We searched for the strain along a shortest lattice vector under uniaxial stress that brought the band gap of WMoS4 (single layer) to 1.784 eV, to within 0.005 eV, using AM05 calculations in Quantum ESPRESSO. Before these calculations, the crystal structures had been relaxed with PBEsol. Only a fixed set of settings was available for the simulations: -2, -1, 0, +1 and +2 %.

The first run, at −2 %, gave 1.851 eV. The first run had used the setting at one end of the range, and its value came out too high. That left only settings on one side, so the next run used 0 %, which gave 1.822 eV.

The last two runs, joined by a straight line, pointed to roughly +2.6 %. At +2 %, the closest setting on offer, the result was 1.745 eV. A linear estimate from the last two runs put the target near +1.0 %, so the run was made at +1 %, the closest setting available. It gave 1.782 eV. That settled it. The result lay within the tolerance, and four runs had been enough.

The table that follows records all the runs in the order they took place.

| strain (%) | band gap (eV) |
|---|---|
| −2 | 1.851 |
| 0 | 1.822 |
| 2 | 1.745 |
| 1 | 1.782 |